Effect of biaxial strain in the (001) plane on the mean nearest-neighbour distance of BN (zinc blende)

The question is which biaxial strain in the (001) plane brings the mean nearest-neighbour distance of BN (zinc blende) to 1.5315 Å, within 0.0020 Å. It is answered with PBE+D3(BJ) in VASP. Values are available at -4.5, -3, -1.5 and 0 %. Other settings have no entries.

The search begins at 0 %, with a result of 1.5621 Å. The last value was too high. It is known that stretching a crystal usually moves its atoms apart. The next run therefore uses -3 %, and the result is 1.5380 Å.

The last two runs give a linear estimate of about -3.8 %. The next run is at -4.5 %, the nearest available setting. It gives 1.5262 Å. There is no setting within the tolerance. The target, 1.5315 Å, lies between the results for -4.5 % and -3 %. No other setting falls between these two. Of the two, -4.5 % is closer, with 1.5262 Å. A linear estimate for the target is about -3.8 %.